Which of these 11 crystals of space group P-6m2 reaches a formation energy of 0.352 eV/atom, within 0.040 eV/atom? Candidates are calculated singly with PBEsol in Quantum ESPRESSO.

Start from mean nearest-neighbour distance, known for each candidate from earlier calculations.

```
candidate  mean nearest-neighbour distance (Å)
Sc2CuGeN4                                2.007
Sc2CuSnN4                                2.059
TiTaC2                                   2.098
AlAu2Sn                                  2.706
Sc2CuSiN4                                1.941
AgSi3                                    2.725
CoNi2Cu                                  2.437
CoNiRu2                                  2.513
ScTi6W                                   2.842
AlCu6Rh                                  2.551
NiMo5                                    2.657
```

Earlier results for crystals of space group P-6m2 show that a larger mean nearest-neighbour distance mostly goes with a higher formation energy. This guides the choice.

1. We start with CoNiRu2: 0.151 eV/atom.
2. To bring the value up, we choose a larger mean nearest-neighbour distance. NiMo5 has 2.657 Å and gives 0.344 eV/atom.

The search ends here: this crystal is the one sought, after two runs.